The task is to find, among 11 crystals that contain yttrium, a crystal whose Fermi velocity is 6.00 ×10⁵ m/s. A deviation of 0.20 ×10⁵ m/s is allowed. The calculations use LDA in CP2K, one crystal after another. Earlier calculations give the volume per atom of each candidate. They are listed below.

| candidate | volume per atom (Å³) |
|---|---|
| YAg (CsCl type) | 22.146 |
| YBiTeSe (R3m) | 28.823 |
| YIn3 (Cu3Au type) | 22.968 |
| YCu (CsCl type) | 19.302 |
| YSe (rock salt) | 22.352 |
| YB2 (P6/mmm) | 11.540 |
| YIn (CsCl type) | 24.472 |
| YHg (CsCl type) | 23.637 |
| YC2 (P6/mmm) | 9.383 |
| YP2 (P6/mmm) | 17.659 |
| YCu2Pb (Heusler) | 17.661 |

Among crystals that contain yttrium, a larger volume per atom mostly goes with a lower Fermi velocity. This is known from earlier results, and it guides our choice.

Start with YBiTeSe. Its Fermi velocity is 4.74 ×10⁵ m/s.

The result lies below the target. So we turn to YHg, which has a smaller volume per atom of 23.637 Å³. Its value is 3.12 ×10⁵ m/s.

The value for YHg went away from the target. The volume per atom is clearly not the only factor. The search continues. We are too low. A crystal with a smaller volume per atom should help. YP2 has 17.659 Å³ and gives 9.45 ×10⁵ m/s.

Fit a straight line to the last two results. The target then lies at a volume per atom of roughly 20.917 Å³. So we take YAg, whose volume per atom is 22.146 Å³. It gives 5.46 ×10⁵ m/s.

This is too low. So we pick a crystal with a smaller volume per atom: YCu, with 19.302 Å³. It gives 5.90 ×10⁵ m/s.

So this is the crystal we wanted. The search took five runs.